We ask what pressure brings the elastic constant C12 of CaO (rock salt) to 82.46 GPa, allowing a deviation of 1.00 GPa. The answer is sought through calculations with PBEsol in VASP. Only the settings 0, 4, 8, 12 and 16 GPa are open to calculation, which means that the value in question has to be located within this fixed set.

A first calculation at 0 GPa yields 58.83 GPa.
The search began at an end of the available settings, where the result proved too low. With every remaining option on the opposite side, the natural next step was 8 GPa, and it produced 71.63 GPa.
A straight line through the last two runs reaches the target at about 14.8 GPa. The nearest available setting is 16 GPa, which gives 82.67 GPa.
With this value inside the tolerance, the search comes to an end.